### Finding a wanted effective electron mass among crystals that contain platinum

This search asks which of 11 crystals that contain platinum has an effective electron mass of 0.54 mₑ to within 0.03 mₑ. Candidates are calculated one by one with r2SCAN+D3(BJ), using GPAW 26.7.0.

The band gap of each candidate is known from previous calculations and is given in the table.

```
candidate,band gap (eV)
Hf2PtS6 (C2/m),1.4
PtSnS4 (P3m1),1.2
Pt2Sn2SeS7 (Cm),1.2
Zr2PtS6 (P-31m),1.4
ZrPtS4 (P2/m),0.9
HfPt3Se5S3 (Pm),0.5
PtSnS4 (C2/m),1.0
ZrPtSn2Se8 (P2/m),0.5
Zr4HfPtS12 (C2/m),1.2
HfPtS4 (P3m1),1.0
HfPtSnS6 (Cm),1.4
```

Among crystals that contain platinum, a larger band gap has in earlier results mostly gone with a larger effective electron mass, and we use this to pick the next candidate.

The search begins with Zr2PtS6. Its calculated effective electron mass is 0.99 mₑ.

Too high, so we pick a smaller band gap. For ZrPtS4, with 0.9 eV, we get 0.45 mₑ.

Since the value is too low, we move to PtSnS4 (C2/m), which has a larger band gap (1.0 eV). The result is 0.44 mₑ.

This goes against the rule of thumb, since PtSnS4 (C2/m) moved away from the target. The band gap is clearly not the only factor, and the search goes on. We need a higher value, so we choose PtSnS4 (P3m1) with its larger band gap of 1.2 eV. It gives 0.53 mₑ.

The search ends here, since this crystal is the one sought.